Finding the right transverse speed of sound among crystals that contain palladium

This section looks for a crystal among 14 crystals that contain palladium whose transverse speed of sound is 2.144 km/s, give or take 0.040 km/s. Candidates are calculated one by one with PET-OMAD-S in UPET. From earlier calculations, we have the following values of volume per atom for the candidates.

| candidate | volume per atom (Å³) |
|---|---|
| LaPd2Pb (P4/mmm) | 21.726 |
| CaPd2 (cubic Laves) | 18.335 |
| CuPd3 (Cu3Au type) | 13.809 |
| PdPt3Si2Ge2 (Pm) | 15.448 |
| PdSi (CsCl type) | 13.863 |
| ZnPdF6 (R-3) | 12.294 |
| PdTe (NiAs type) | 21.138 |
| ZrVPd2Si4 (Pmmm) | 14.156 |
| Ag3PdSn4 (P2/m) | 21.722 |
| PdPtTe2 (P-3m1) | 21.384 |
| Ga2PdSi2 (P-3m1) | 17.194 |
| Zn2PdPt (Pmmm) | 13.829 |
| PdPtTe4 (P2_1/c) | 23.837 |
| LiPd (WC type) | 13.481 |

Among crystals that contain palladium, earlier results indicate that the volume per atom and the transverse speed of sound tend to move in opposite directions. This is used to guide the choice. We begin with Zn2PdPt, whose transverse speed of sound comes out as 2.232 km/s. The last result is too high, which points to a crystal with a larger volume per atom. For ZrVPd2Si4, with 14.156 Å³, we get 2.491 km/s. Against the rule of thumb, the result for ZrVPd2Si4 moved away from the target, so the volume per atom is clearly not all that counts. The search continues. With the result above the target, we try Ga2PdSi2, whose volume per atom of 17.194 Å³ is larger. Its result is 2.137 km/s. This is the crystal we were looking for, so the search stops here.